The task is to find one of 13 crystals of space group R3m whose minimum optical phonon frequency is 59.33 cm⁻¹, within 3.00 cm⁻¹. The minimum optical phonon frequency is obtained from calculations with r2SCAN in VASP, made for a single candidate at a time.

The volume per atom of each candidate is already known from earlier calculations and is listed in the following table.

| candidate | volume per atom (Å³) |
|---|---|
| MgCdS2 | 23.98 |
| CdPbTeS | 27.21 |
| SnPb3Te4 | 34.62 |
| MgCdTe2 | 34.47 |
| MgCdSe2 | 27.52 |
| Hg2SeS | 27.89 |
| AlBN2 | 8.20 |
| AlCdSbSe | 29.05 |
| GaBSbP | 19.26 |
| AlInAs2 | 25.55 |
| MgHg3Se2S2 | 26.97 |
| MgCdO2 | 14.02 |
| AlInSbP | 27.49 |

Earlier results for crystals of space group R3m show that those with a larger volume per atom mostly have a lower minimum optical phonon frequency. This guides the choice among the candidates.

A first calculation, for GaBSbP, gives 84.66 cm⁻¹. Since the result exceeds the target, we turn to a larger volume per atom and take MgCdS2, with 23.98 Å³, which gives 65.19 cm⁻¹. On a linear estimate from the last two results, the target corresponds to a volume per atom of roughly 25.40 Å³. The closest remaining candidate is AlInAs2, at 25.55 Å³, which yields 59.49 cm⁻¹. The value lies within the tolerance, so this is the crystal the search was meant to find.